Problem: among 8 crystals that contain indium, find one with a maximum zone-centre phonon frequency without LO shift within 20.0 cm⁻¹ of 433.6 cm⁻¹. Method: PET-OMAD-S, in UPET 0.3.1, calculating one candidate after another. The mean atomic mass is already known for every candidate, as listed below.

```
candidate         mean atomic mass (u)
In6BAs2P5 (I4mm)                  71.7
In6Te7 (P2_1/m)                  121.7
AlIn2AsP2 (P3m1)                  65.6
YAlInAs3 (I4mm)                   75.9
Al2InAuP4 (Pmm2)                  61.2
AlGaIn6P8 (Pm)                    64.6
InB4P5 (Cm)                       31.3
InPt2Sb (Pmn2_1)                 156.7
```

Since earlier results for crystals that contain indium show the maximum zone-centre phonon frequency without LO shift mostly falling as the mean atomic mass rises, we choose candidates with this in mind. Starting with AlGaIn6P8, we find a maximum zone-centre phonon frequency without LO shift of 406.7 cm⁻¹. Too low. We therefore choose Al2InAuP4, whose mean atomic mass is lower (61.2 u), and find 427.4 cm⁻¹. We have found the crystal we were looking for, which ends the search.